Calculations with PBE in GPAW were used to determine at which thickness of a film with (100) faces the mean nearest-neighbour distance of BaClF (P4/nmm) came to 2.772 Å, within 0.003 Å. Only the settings 4.4, 6.6, 8.9 and 11.1 Å were available for the runs.

Starting at 4.4 Å, the first result was 2.736 Å. At the outermost setting the value was too low. This left the settings on one side only, and of these 8.9 Å was taken next. It gave 2.774 Å. The search was therefore finished, having reached 2.772 Å within the tolerance.